Calculations with PBE+D3(BJ), run in GPAW, were set up to find the biaxial strain in the (100) plane at which the density of GaInTeSe (Cm) reached 5.53 g/cm³, give or take 0.01 g/cm³. Only a fixed set of settings was available for the simulations: -1.5, -0.75, 0, +0.75 and +1.5 %.

At 0 %, the starting point, the result was 5.51 g/cm³.

The value so far was too low. Since stretching a crystal usually lowers its density, the next run used −0.75 %, which gave 5.57 g/cm³.

Although 5.53 g/cm³ fell between the values for −0.75 % and 0 %, neither was within the tolerance, and no setting lay between them. 0 % was the closer, giving 5.51 g/cm³. A straight-line estimate between the pair placed the target at about −0.25 %.